For Al2CuRh (P4mm), the biaxial strain in the (001) plane was sought at which the volume per atom equals 14.417 Å³ to within 0.040 Å³, using VASP 6.6.1 with BLYP. The runs are restricted to the settings -2, -1, 0, +1 and +2 %.

Starting at 0 % gave 14.770 Å³.

Because stretching a crystal usually gives it more volume, a result that is too high indicates on which side the next setting lies. −2 % was therefore run, giving 14.415 Å³.

This is within the tolerance of the target, and the search was ended after two runs.

If exactly 14.417 Å³ is required, interpolation between the runs gives a setting of about −1.99 %.